Candidates from a set of 14 crystals of two elements are calculated in turn, with PBEsol+D3 in GPAW, until one has a volume per atom within 0.8 Å³ of 9.2 Å³. The table gives the known mean atomic mass for every candidate.

```
candidate           mean atomic mass (u)
MnPt3 (Cu3Au type)                   160
CaC2 (I4/mmm)                         21
AlCu (CsCl type)                      45
IrSn2 (fluorite)                     143
SnTe (rock salt)                     123
Ti3Sn (Fm-3m)                         66
TiAl3 (Pmm2)                          32
TiAu (P4/nmm)                        122
HfB2 (P6/mmm)                         67
TiSe2 (CdI2 type)                     69
MgB2 (P6/mmm)                         15
BiO (R3m)                            112
TaSi2 (P6_422)                        79
TlI (CsCl type)                      166
```

The choice is guided by earlier results for crystals of two elements. In these, a higher mean atomic mass mostly accompanies a larger volume per atom. For the first candidate, BiO, the calculated volume per atom is 20.7 Å³. To bring the value down, a candidate with a lower mean atomic mass is taken: TiAl3, at 32 u. The result is 15.5 Å³. Since the value is too high, the search moves to a lower mean atomic mass. MgB2, with 15 u, gives 9.3 Å³. The target was 9.2 Å³. This crystal meets it within the tolerance, so the search stops here.